## Finding the strain along [1-100] under uniaxial stress at which Si4SnC5 (P3m1) reaches a target band gap

Goal: find the strain along [1-100] under uniaxial stress that gives Si4SnC5 (P3m1) a band gap of 0.805 eV, to within 0.007 eV. Method: PBEsol in GPAW. The setting is limited to a fixed set. It can take 0, +1, +2 and +3 %, and nothing in between.

First run: +2 %. Result: 0.825 eV. That is above the target. A single run cannot tell the direction, so we also try +1 %. It gives 0.855 eV. A straight line through the last two runs reaches the target at about +2.7 %. The nearest available setting is +3 %. It gives 0.792 eV. The search ends without a match. The target of 0.805 eV falls between the results for +2 % and +3 %. These are neighbouring settings, but both miss the tolerance. We report +3 %, which gives 0.792 eV. Linear interpolation puts the target near +2.6 %.